Biaxial strain in the (0001) plane as a handle on the minimum direct gap of LuYO3 (P3m1)

For LuYO3 (P3m1), we want the biaxial strain in the (0001) plane that gives a minimum direct gap of 4.83 eV within 0.01 eV. Calculations with r2SCAN in VASP 6.6.1 settle this. Keep in mind that runs can be done only at -3, -2, -1 and 0 %.

We start at 0 % and obtain 4.80 eV.

Starting from an extreme setting gave a value that is too low. That leaves settings on one side only, and the next run, with -2 %, gives 4.88 eV.

A linear estimate from the last two runs puts the target near -0.8 %. We run at -1 %, the closest setting available, and get 4.83 eV.

That is within the tolerance, which ends the search after three runs.